**Picking a crystal by phonon-limited resistivity at 300 K among crystals that contain scandium**

Here's a search through 11 crystals that contain scandium for a phonon-limited resistivity at 300 K of 7.66 μΩ cm (tolerance 1.00 μΩ cm). Each phonon-limited resistivity at 300 K is a PBEsol calculation in the unnamed plane-wave code, done one candidate at a time.

The table below lists the Fermi velocity of each candidate, as known from earlier calculations.

```
candidate           mean Fermi velocity (×10⁵ m/s)
ScH2 (fluorite)                              5.666
Sc2AsS (R-3m)                                6.228
ScB2 (P6/mmm)                                6.080
ScS (NiAs type)                              3.740
ScSi (Cmcm)                                  4.304
ScSe (NiAs type)                             3.726
ScHfN2 (R-3m)                                8.712
Sc2ZnGa (P4/mmm)                             3.420
Sc2SeS (R-3m)                                4.240
ScRu (CsCl type)                             5.321
Sc3In (Cu3Au type)                           1.811
```

The earlier results for crystals that contain scandium point to a trend: a higher Fermi velocity mostly goes along with a lower phonon-limited resistivity at 300 K. That's what guides the choice here.

1. The first calculation is for ScH2. It gives 11.10 μΩ cm.
2. Since the result is above the target, I picked a crystal with a higher Fermi velocity, ScB2 with 6.080 ×10⁵ m/s, and got 7.83 μΩ cm.

This one meets the target of 7.66 μΩ cm, so the search ends here after two runs.